### Finding a suitable formation energy among crystals that contain cadmium

This example searches 12 crystals that contain cadmium for a formation energy of −0.40 eV/atom, within 0.02 eV/atom. Using CP2K with PBE, we calculate the candidates one by one. The table below lists the mean nearest-neighbour distance of each candidate, taken from earlier calculations.

| candidate | structure | mean nearest-neighbour distance (Å) |
|---|---|---|
| YCd4SbS4 | P4/mmm | 2.7547 |
| MgCd3 | R-3m | 3.0676 |
| CdPbSeS | R3m | 2.8717 |
| Cd3TeSeS | P3m1 | 2.6662 |
| MgCdS2 | R-3m | 2.6834 |
| CsK3Cd4Sb4 | P2/m | 3.1723 |
| Mg2Zn3CdO6 | Cm | 2.0234 |
| Zn3CdTe2SeS | Pmm2 | 2.5266 |
| CdPbTeS | Pmmn | 2.8995 |
| Cd7HgSe8 | P3m1 | 2.6943 |
| MgZn2Cd2S5 | C2/m | 2.5698 |
| Cd3Se2S | P-3m1 | 2.8213 |

Earlier results for crystals that contain cadmium show that those with a larger mean nearest-neighbour distance mostly have a higher formation energy, and this guides the choice of candidates. For the first candidate, Cd7HgSe8, the formation energy is −0.61 eV/atom. That is too low, so the next candidate should have a larger mean nearest-neighbour distance: CdPbSeS, at 2.8717 Å. It gives −0.51 eV/atom. A linear estimate from the two most recent results suggests a mean nearest-neighbour distance of roughly 3.0668 Å. The closest candidate left is MgCd3, at 3.0676 Å, which yields −0.03 eV/atom. Joining the last two results with a straight line points to a mean nearest-neighbour distance near 2.9166 Å. The closest remaining candidate is CdPbTeS, at 2.8995 Å, which yields −0.40 eV/atom. With this result the search ends: this crystal is the one that was looked for.